At which strain along [1-100] under uniaxial stress does the mean nearest-neighbour distance of Mn3Ir (P6_3/mmc) come to 2.4550 Å, within 0.0010 Å? We answer this with PBE calculations in VASP 6.6.1. The workflow supports runs at -2.25, -1.5, -0.75 and 0 % and at no other settings.

Our first run is at 0 % and gives 2.4597 Å. So far the result is too high. We know that stretching a crystal usually moves its atoms apart, and that points the search toward -0.75 %. The run with -0.75 % gave 2.4555 Å. With that, the result is within the tolerance and the search is done.